### Finding the number of layers that gives AlAgCl4 (C2/m) a chosen band gap

At what number of layers does the band gap of AlAgCl4 (C2/m) come to 2.98 eV, within 0.01 eV? I answered this with rev-vdW-DF2 calculations in VASP 6.6.1. Prior to the calculations reported here, each structure was relaxed with PBE+D3(BJ). The calculations were limited to the settings 1, 2, 3 and 4 layers. Any answer therefore refers to one of these values rather than to a point in between.

Starting at 3 layers gives a value of 2.88 eV. The result is too low, and a second point is needed to know which way to go. At 1 layer the value is 3.10 eV.

Since the target falls between the values at 1 layer and 3 layers, I tried 2 layers, which lies between them, and it gives 2.98 eV. This is close enough to 2.98 eV to meet the tolerance, and so the search ended.